The pressure at which CdSe (wurtzite) reaches a target change in volume per atom

Calculations with r2SCAN in VASP 6.6.1 locate the pressure at which the change in volume per atom of CdSe (wurtzite) comes to -6.6 %, accepting a deviation of 0.4 %. We compute this quantity only at 2, 4, 6 and 8 GPa.

At 2 GPa, the calculation yields -3.5 %. Because the first run sits at an extreme setting and its value exceeds the target, every remaining candidate lies on one side. The next run uses 4 GPa and yields -6.4 %. This run satisfies the tolerance and completes the search.